### Searching crystals of space group Cm for a given band gap

Target: a band gap of 0.64 eV, within 0.10 eV. Candidates: 12 crystals of space group Cm. Each is calculated in turn with PBE in Quantum ESPRESSO. From earlier calculations, the volume per atom is known for every candidate:

| candidate | volume per atom (Å³) |
|---|---|
| Zn3Te2S | 26.162 |
| AlGa3Sb3P | 27.421 |
| Ga2In3As5 | 27.156 |
| Ga5AsP4 | 21.423 |
| Al2GaN3 | 11.029 |
| Al4Ga4P7N | 19.524 |
| Al2Ga2InP5 | 21.824 |
| Al3BN4 | 9.489 |
| YZrHfTi | 23.565 |
| Zn2Al3GaO8 | 10.380 |
| TaNbCN | 11.233 |
| YSc2Al2N5 | 11.098 |

Earlier results for crystals of space group Cm show that those with a larger volume per atom mostly have a smaller band gap. This guides the choice of candidate.

First: Al3BN4. Result: 3.79 eV. Above the target. Zn3Te2S has a larger volume per atom, 26.162 Å³, and gives 0.60 eV. This is the crystal that was looked for, so the search ends.